For GaAlAs2 (Cm), the question is which share of As replaced by P gives a density of 4.346 g/cm³ within 0.060 g/cm³. Each run is a SevenNet-l3i5 calculation in SevenNet. Calculations are available only at 0, 16.7, 66.7, 83.3 and 100 %.

The search begins at 100 % with a result of 3.168 g/cm³. Because the first run, at the end of the range, gave too low a value, all remaining candidates lie on one side. The next is 83.3 %, with a result of 3.395 g/cm³. Drawing a straight line through the last two runs puts the target near 13 %. The closest available setting is 16.7 %, which gives 4.160 g/cm³. The last two results, joined by a straight line, point to about 1 %. At 0 %, the nearest setting, the result is 4.304 g/cm³. This satisfies the tolerance. No more settings are tried.

All runs described above are listed below in the order in which they were made.

| share replaced (%) | density (g/cm³) |
|---|---|
| 100 | 3.168 |
| 83.3 | 3.395 |
| 16.7 | 4.160 |
| 0 | 4.304 |